## Locating a wanted effective electron mass among crystals of four elements

One candidate at a time, PBEsol calculations in the unnamed code give the effective electron mass of 11 crystals of four elements, with the aim of reaching 0.166 mₑ within 0.030 mₑ.

Values of the minimum direct gap for all candidates come from earlier calculations and are shown here.

\begin{tabular}{lr}
\hline
candidate & minimum direct gap (eV) \\
\hline
ZnHgPb2S4 (Cm) & 0.865 \\
CaZnSi2O6 (C2/c) & 4.239 \\
AlGa4InAs6 (Cm) & 0.460 \\
BaSrZr2O6 (P4/mmm) & 3.469 \\
YScSi2O7 (C2) & 4.939 \\
Zn4CdTeSe4 (Imm2) & 0.657 \\
Ba2LaNbO6 (C2/m) & 3.259 \\
AlGaSbAs (R3m) & 0.390 \\
MgZnSi2O6 (R3) & 4.727 \\
Ba2ZrSnO6 (Fm-3m) & 4.210 \\
Zn2GaNO2 (Cmc2\_1) & 1.086 \\
\hline
\end{tabular}

Earlier results for crystals of four elements show that those with a larger minimum direct gap mostly have a larger effective electron mass. This guides the choice of the next candidate.

The first candidate is MgZnSi2O6, and its effective electron mass comes out as 0.382 mₑ. This is too high, so a crystal with a smaller minimum direct gap is next: Ba2ZrSnO6, whose minimum direct gap is 4.210 eV. It gives 0.459 mₑ. The result for Ba2ZrSnO6 moved away from the target, against the rule of thumb, so the minimum direct gap is not all that counts. The search continues. With the value too high, a candidate with a smaller minimum direct gap follows. Ba2LaNbO6, whose minimum direct gap is 3.259 eV, gives 0.778 mₑ. With Ba2LaNbO6, the result moved in the wrong direction, so the minimum direct gap does not fully determine the outcome. The search continues from here. With the value too high, a candidate with a smaller minimum direct gap follows. Zn2GaNO2, whose minimum direct gap is 1.086 eV, gives 0.149 mₑ. The search ends here, as this crystal is the one that was looked for.